**Search among crystals that contain oxygen for a prescribed minimum direct gap**

Calculations with revPBE+D3(BJ) in SIESTA 5.4.2 were performed for one candidate at a time, to identify which of 12 crystals that contain oxygen has a minimum direct gap of 4.86 eV within 0.20 eV. Atomic positions and cell parameters were taken from earlier relaxations with PBEsol. Each candidate is listed below with its mean atomic mass, which was available before the search.

\begin{tabular}{lrr}
\hline
candidate & structure & mean atomic mass (u) \\
\hline
LiAlO2 & P4\_12\_12 & 16.5 \\
SiO2 & P6\_3/mmc & 20.0 \\
MgGeO3 & C2/m & 29.0 \\
Si2GeO6 & C222 & 25.0 \\
Bi4PIO4 & C2/m & 105.8 \\
Si3CO8 & Cmmm & 18.7 \\
Mg4ZnO5 & I4/mmm & 24.3 \\
Ge3CO8 & Cmmm & 29.8 \\
MgZn4Cd3O8 & P3m1 & 46.9 \\
SiGeO4 & P2\_1 & 27.5 \\
ZnAl2O4 & spinel & 26.2 \\
LaGaO3 & R-3c & 51.3 \\
\hline
\end{tabular}

For crystals that contain oxygen, earlier results indicate that the minimum direct gap tends to be smaller when the mean atomic mass is higher. This was used to select the next candidate.

First, ZnAl2O4 was calculated. The result is 4.22 eV. This is below the target, so a crystal with a lower mean atomic mass was chosen next: Si3CO8, whose mean atomic mass is 18.7 u. It gives 2.07 eV. The result for Si3CO8 moved away from the target, contrary to the rule of thumb, so the mean atomic mass alone does not determine the outcome. The search was continued. To raise the result, a candidate with a lower mean atomic mass was selected: LiAlO2, with 16.5 u. It gives 4.82 eV. This crystal is the one sought, and the search ends after three runs.